Using PBEsol in VASP, we look for the strain along [100] under uniaxial stress that brings the volume per atom of TiTa2Si6 (C222) to 14.23 Å³, within 0.01 Å³. Calculations are available at -0.8, 0, +0.8 and +1.6 % and at no other settings.

A first calculation at -0.8 % yields 14.07 Å³. At this point the value is too low. It is known that stretching a crystal usually gives it more volume, so the search moves to 0 %. The result there is 14.15 Å³. If we draw a straight line through the last two results, it meets the target at roughly +0.80 %. We use the closest setting, +0.8 %, and obtain 14.23 Å³. Since this is close enough to 14.23 Å³, the search is complete.